Tuning the work function of InIrBi (half-Heusler) by means of the thickness of a film with (110) faces

At what thickness of a film with (110) faces does the work function of InIrBi (half-Heusler) reach 4.317 eV, to within 0.005 eV? This is answered with a series of PW91 calculations in GPAW with local orbitals. Before these calculations, all structures had been relaxed with LDA. The workflow supports runs at the following settings only: 4.6, 6.8, 9.1 and 11.4 Å.

Starting at 9.1 Å gives a value of 4.296 eV. Too low. A single run cannot indicate the direction of change, so we try 6.8 Å next, which gives 4.294 eV. The change was in the wrong direction, so we turn back and run at 11.4 Å, which yields 4.319 eV. This lies within the tolerance, so the search ends.